### Finding the biaxial strain in the (001) plane that gives Zn2Hg2Te3Se (Pm) the wanted strain normal to the plane

I ran PBE in VASP 6.6.1 to find the biaxial strain in the (001) plane at which Zn2Hg2Te3Se (Pm) reaches a strain normal to the plane of 0.715 %. The tolerance was 0.100 %. The settings available to me are -2, -1, +1 and +2 %, and nothing in between.

At -2 %, the first result is 1.380 %. Right now the value is too high. Since a crystal that is stretched in a plane usually gets thinner across it, I moved to +1 %. The value there is -0.675 %. A linear estimate through the last two runs points to about -1.0 %. -1 % is the nearest setting available, and it gives 0.679 %. That result meets the target within the tolerance. No further runs are needed.